Calculations with PET-OMat-S+D3(BJ), run in UPET, were set up to find the biaxial strain in the (100) plane at which the volume per atom of HfSeS (P2/m) reached 23.25 Å³, give or take 0.04 Å³. Only a fixed set of settings was available for the simulations: 0, +0.75, +1.5 and +2.25 %.

At 0 %, the starting point, the result was 23.01 Å³. The value so far was too low. Since stretching a crystal usually gives it more volume, the next run used +1.5 %, which gave 23.53 Å³.

A straight line through the last two runs reached the target at about +0.69 %. The nearest available setting was +0.75 %, which gave 23.28 Å³. The value was within the tolerance of the target, which ended the search after three runs.

The table below lists every run described above, in the order in which it was made.

| strain (%) | volume per atom (Å³) |
|---|---|
| 0 | 23.01 |
| 1.5 | 23.53 |
| 0.75 | 23.28 |